# Ge2Sb2Te5 (P-3m1): mean nearest-neighbour distance against biaxial strain in the (0001) plane

Search for the biaxial strain in the (0001) plane that brings the mean nearest-neighbour distance of Ge2Sb2Te5 (P-3m1) to 3.00 Å, within 0.01 Å, using rev-vdW-DF2 calculations in VASP. The available settings are -3, -1.5, 0, +1.5 and +3 %. No runs are possible between or beyond them.

The first calculation, at −3 %, comes out at 2.97 Å. The result is too low, and stretching a crystal usually moves its atoms apart. Moved to −1.5 % accordingly, which gives 2.98 Å. Drawing a straight line through the last two points puts the target near +1.5 %. The closest setting on offer is +1.5 %. Result: 3.02 Å. The last two runs, joined by a straight line, meet the target at roughly 0.0 %. Using 0 %, the nearest available, gives 3.00 Å. Target reached: 0 % gives 3.00 Å. Search finished after four runs.